The aim was to find the strain along [010] under uniaxial stress that brings the density of Cr2Mo2C3 (C2/m) to 7.50 g/cm³, within 0.01 g/cm³. The calculations used r2SCAN in VASP. No setting other than -1.5, -0.75, 0, +0.75 and +1.5 % is accessible to the calculations.

The initial run at 0 % resulted in 7.44 g/cm³. So far the result is too low. It is known that stretching a crystal usually lowers its density. The search therefore moves to −1.5 %. There the value is 7.50 g/cm³. This lies within the tolerance of the target value. No further runs are needed.